The aim is the pressure at which ZrTe (Pnma) has a lattice parameter b of 3.6850 Å, within 0.0020 Å. Runs with PBEsol in VASP are used to find it. The available settings are limited to 0, 1, 2 and 3 GPa.

At 0 GPa, the first result is 3.7323 Å. So far the value was too high. The next setting, 1 GPa, lies on the side indicated by the fact that pressure usually shortens the lattice parameters. Its result was 3.7159 Å. By a straight line through the two latest values, the target lies at about 2.9 GPa. At 3 GPa, the nearest setting, the result is 3.6847 Å. This lies within the tolerance of the target, so the search ends.